The question here: at what pressure does the lattice parameter a of TiVMoN3 (Imm2) reach 2.948 Å, within 0.002 Å? We answer it with r2SCAN calculations in VASP. Keep in mind that the runs are limited to 0, 3, 6 and 9 GPa.

Starting at 9 GPa, we obtain 2.926 Å. The current value is too low. From physics, pressure usually shortens the lattice parameters, so the search moves on to 3 GPa. The result is 2.944 Å. Right direction, too small a step. Going on to 0 GPa gives 2.954 Å. The target of 2.948 Å lies between the results for 0 GPa and 3 GPa, but neither is within the tolerance. The closest is 3 GPa, with 2.944 Å. A straight line between the two results would reach the target at about 1.8 GPa.